The search ran over 12 crystals of space group P3m1, looking for an elastic constant C12 of 28.86 GPa within 6.00 GPa. Candidates were calculated one after another with PET-OMat-S in UPET.

Here is the mean nearest-neighbour distance for each candidate, as known from earlier calculations.

```
candidate     mean nearest-neighbour distance (Å)
MgZnPbSe3                                  2.6224
ZrTiVN3                                    2.1454
CuAuSnBi                                   2.7306
AlGa2Sb2N                                  2.3129
InAgAuPd                                   2.8047
Al4Ir2Ru2Mo                                2.5093
K3NaAg8                                    3.0740
TbYZr2Cu4Ru4                               2.7102
Co5Ni3SiGe3                                2.3638
ZrSiGe2                                    2.4852
Hg6Se5S                                    2.6847
Co2NiSiGe                                  2.3508
```

For crystals of space group P3m1, earlier results suggested that when the mean nearest-neighbour distance was larger, the elastic constant C12 was mostly lower. That steered the choice.

The first candidate was ZrSiGe2, and its elastic constant C12 came out as 64.36 GPa. It was too high, so we went for a crystal with a larger mean nearest-neighbour distance. That was MgZnPbSe3, at 2.6224 Å, and it came out at 36.40 GPa. Going by a straight line through the two latest results, we wanted a mean nearest-neighbour distance near 2.6594 Å. That pointed to Hg6Se5S, with 2.6847 Å, which gave 34.24 GPa. That result met the target, and we were done after three runs.